Biaxial strain in the (0001) plane required for a target mean nearest-neighbour distance in Ge3Sn3N8 (R3)

This section determines the biaxial strain in the (0001) plane for which Ge3Sn3N8 (R3) has a mean nearest-neighbour distance of 1.885 Å, with a tolerance of 0.001 Å. The calculations were done with UPET at the PET-MAD-S 1.6 level. Permitted settings for the runs: -0.8, 0, +0.8 and +1.6 %.

Run 1 at +1.6 % gives 1.901 Å. The last value is too high. Because stretching a crystal usually moves its atoms apart, the search moves to +0.8 %. The result there is 1.895 Å. A linear estimate from the last two points puts the target near -0.53 %. The run at -0.8 %, the closest available setting, gives 1.885 Å. This is within the tolerance, and the search ends.